The question addressed was at what biaxial strain in the (001) plane the volume per atom of KLiTe (P4/nmm) would be 28.5 Å³, with a tolerance of 0.1 Å³. It was answered by a series of PBEsol calculations in GPAW. No settings other than -1.5, 0, +1.5 and +3 % could be used for the runs.

At 0 %, the initial calculation yielded 29.1 Å³.

The current value was too high, and because stretching a crystal usually gives it more volume, the search turned to the side this implied. At −1.5 % the result was 28.6 Å³.

This value satisfied the tolerance set for the target, and the search finished after two runs in total.